**Setting the share of Cu replaced by Ag to get the target lattice parameter a for CuSbS2 (Pnma)**

I wanted to find the share of Cu replaced by Ag at which CuSbS2 (Pnma) has a lattice parameter a of 6.2227 Å (tolerance 0.0100 Å), so I ran VASP with HSE06 at several settings. Of all the settings, only 0, 25, 50, 75 and 100 % are open to me for runs.

I started at 100 % and got 6.2937 Å.

The value from my first run was too high, and that run had used the last setting available in that direction. That left one side only, so I tried 75 % and got 6.2227 Å. This is close enough to 6.2227 Å, and the search ended with that run.